### Thickness of a film with (10-10) faces and the mean nearest-neighbour distance of BP (wurtzite)

Target: a mean nearest-neighbour distance of 1.912 Å (within 0.001 Å) for BP (wurtzite). The thickness of a film with (10-10) faces is varied and each setting is calculated with PBEsol in VASP. The answer is limited to the computed settings, which are 8.3, 11, 13.8 and 16.5 Å.

Starting at 16.5 Å, the run gives 1.925 Å. Because the first run, at the end of the range, gave too high a value, all remaining candidates lie on one side. The next is 11 Å, with a result of 1.912 Å. The run at 11 Å gives 1.912 Å, which meets the target of 1.912 Å.